## Finding a crystal with a given volume per atom among crystals that contain tellurium

Which of 12 crystals that contain tellurium has a volume per atom of 33.422 Å³, within 0.500 Å³? We answer this one candidate at a time. Each calculation uses PET-MAD-S 1.6 in UPET.

The following table shows the mean atomic mass for each candidate. These values are known in advance.

| candidate | structure | mean atomic mass (u) |
|---|---|---|
| WTeO6 | Pmm2 | 50.9 |
| Tl4PbTe3 | I4/mcm | 175.9 |
| NaCuB2Te4 | I422 | 77.3 |
| CdPbTeS | R3m | 119.8 |
| Cs2TeI4Cl2 | I4/mmm | 108.0 |
| Zn3Te2Se | P3m1 | 88.4 |
| Ge4TeS3 | Pm-3m | 64.3 |
| AgTe | zinc blende | 117.7 |
| Zn4TeSeS2 | Pm | 66.5 |
| Zn4Cd2SnPbTe8 | Pm | 114.6 |
| CdPbTe2 | R-3m | 143.7 |
| InAgTeS | I2_12_12_1 | 95.6 |

We limit the rule to crystals that contain tellurium. For these, earlier results show that a higher mean atomic mass mostly means a larger volume per atom. The next candidate is chosen accordingly.

First candidate: Zn3Te2Se, with a volume per atom of 26.566 Å³.

The result lies below the target. So we move to a higher mean atomic mass. CdPbTeS, with 119.8 u, gives 27.219 Å³.

The value is too low. We choose CdPbTe2, whose mean atomic mass is higher, at 143.7 u. It returns 31.453 Å³.

This is too low. So a crystal with a higher mean atomic mass comes next. That is Tl4PbTe3, with a mean atomic mass of 175.9 u. It gives 33.415 Å³.

That is the crystal we wanted. The search took four runs.